Searching crystals of space group Cm for a target maximum zone-centre phonon frequency without LO shift

Target: a maximum zone-centre phonon frequency without LO shift of 797.71 cm⁻¹, tolerance 20.00 cm⁻¹, among 9 crystals of space group Cm. The calculations use PET-OMat-S in UPET 0.3.1 and treat one candidate at a time.

Each candidate already has a calculated mean nearest-neighbour distance. The values are these:

| candidate | mean nearest-neighbour distance (Å) |
|---|---|
| Y3Al5N8 | 1.969 |
| AlGaIn2AsP3 | 2.452 |
| ZnPb4Te3S2 | 2.856 |
| Si5GeC4 | 1.858 |
| AlIn6Sb7 | 2.822 |
| NbPdW2Si5 | 2.611 |
| Fe2NiPdPt2 | 2.615 |
| ZnCd2HgSe4 | 2.590 |
| Ni5Pt3Si8 | 2.333 |

Earlier results on crystals of space group Cm guide the selection. Where the mean nearest-neighbour distance is larger, the maximum zone-centre phonon frequency without LO shift is mostly lower.

The candidate Ni5Pt3Si8 goes first and gives 405.95 cm⁻¹.

Since the value is too low, we choose Si5GeC4, whose mean nearest-neighbour distance is smaller at 1.858 Å. Its result is 886.27 cm⁻¹.

The linear estimate from the last two results is a mean nearest-neighbour distance of about 1.946 Å. The nearest remaining candidate is Y3Al5N8, at 1.969 Å, which gives 810.22 cm⁻¹.

That is within the tolerance, so this crystal is the one sought. The search stops here.